We look for a lattice thermal conductivity at 300 K of 26.2 W/(m K), within 6.0 W/(m K), among 12 crystals of space group R3m. Each candidate is calculated separately. The method is PBEsol, the program VASP. Each candidate's mean atomic mass is known in advance. It is listed below.

```
candidate    mean atomic mass (u)
MgZnO2                      30.42
Ga5SbAsP3                   63.82
Al3GaInSb5                  87.43
Al2GaIn2P5                  50.82
Al3B2As3P2                  38.93
AlN                         20.49
AlGaAsP                     50.65
Al2GaIn2Sb5                 96.21
GaN                         41.87
CuGeAsTe                    84.67
Al4Sb3As                    68.52
InN                         64.41
```

Earlier results hold a useful hint for crystals of space group R3m. Those with a higher mean atomic mass tend to have a lower lattice thermal conductivity at 300 K. So the mean atomic mass guides the search.

1. We start with Al3GaInSb5. The result is 12.9 W/(m K).
2. The result is too low. A crystal with a lower mean atomic mass should help. We choose CuGeAsTe, at 84.67 u, and get 10.6 W/(m K).
3. Against the rule of thumb, CuGeAsTe takes us away from the target. The mean atomic mass is not the only factor. The search continues. Since the value is too low, Al4Sb3As is taken next for its lower mean atomic mass of 68.52 u. The result is 26.1 W/(m K).

The result is close enough to 26.2 W/(m K), and the search stops here.